## Search over pressure for a target lattice parameter c of CaMgMn2Bi4 (Pmm2)

The target is a lattice parameter c of 9.863 Å for CaMgMn2Bi4 (Pmm2), with a tolerance of 0.030 Å. The setting varied is pressure, and each point is calculated with PBEsol in VASP. Only 0, 2, 4 and 6 GPa can be used as settings for the runs.

Starting from 4 GPa gives 9.625 Å. The current value is too low. It is known that pressure usually shortens the lattice parameters. Accordingly, 0 GPa comes next and yields 10.146 Å. By a linear estimate, the target lies at about 2.2 GPa. The next run uses 2 GPa, the nearest available, and gives 9.844 Å. The tolerance is met, and the search concludes.